Finding the pressure that gives Fe7NiPt8 (Cmmm) the maximum atomic spin moment we want

This example shows how to search for the pressure that brings the maximum atomic spin moment of Fe7NiPt8 (Cmmm) to 2.866 μB, within 0.006 μB. Each run is a PBEsol calculation in VASP 6.6.1. Only the following settings are available for the runs: 0, 4, 8 and 16 GPa.

The first run, at 0 GPa, gives 2.902 μB.

Our first run sat at one end of the range of settings, and the value it gave was too high. The only way forward is towards the other end, so we try 4 GPa next and obtain 2.870 μB. That falls within the tolerance, and the search is complete.